Take LaAlO3 (R-3c). We change its pressure until the density is 6.698 g/cm³, within 0.010 g/cm³. The calculations are PBEsol, done in VASP 6.6.1. There are runs at 0, 1.5, 3 and 4.5 GPa. Those are the only settings we can use.

The search begins at 1.5 GPa, which gives 6.633 g/cm³. The value came out too low. What we know is that pressure raises the density. So 4.5 GPa is the sensible next step. It gives 6.729 g/cm³. Draw a straight line through the last two runs. It hits the target at about 3.5 GPa. The nearest setting we can use is 3 GPa, and it gives 6.681 g/cm³. The search ends without a match. The results for 3 GPa and 4.5 GPa lie on either side of 6.698 g/cm³. These settings are neighbours, and neither is within the tolerance. 3 GPa is closest, with 6.681 g/cm³. Between them, a straight line crosses the target at about 3.5 GPa.

Every run described above is in the next table. The rows follow the order of the runs.

```
pressure (GPa)  density (g/cm³)
1.5                       6.633
4.5                       6.729
3                         6.681
```